Using rev-vdW-DF2 in Quantum ESPRESSO, we calculate the Fermi velocity of 11 crystals of space group I4/mmm one by one until one reaches 12.10 ×10⁵ m/s, within 0.40 ×10⁵ m/s. Earlier calculations give the volume per atom for every candidate, as listed below.

| candidate | volume per atom (Å³) |
|---|---|
| Cd | 22.5 |
| LaC2 | 16.8 |
| In | 27.0 |
| AuCl | 21.4 |
| InSe | 25.2 |
| Br | 28.8 |
| YC2 | 13.7 |
| WAs2 | 18.4 |
| Sn | 27.7 |
| WGe2 | 15.2 |
| Cl | 22.7 |

For crystals of space group I4/mmm, previous results suggest a simple guide: where the volume per atom is larger, the Fermi velocity is mostly higher as well. The candidates are picked with this in mind.

1. First calculated is InSe, and the result is 4.91 ×10⁵ m/s.
2. Because this is too low, we try Br, which has a larger volume per atom (28.8 Å³), and obtain 12.19 ×10⁵ m/s.

This crystal is the one that was looked for, so the search ends here.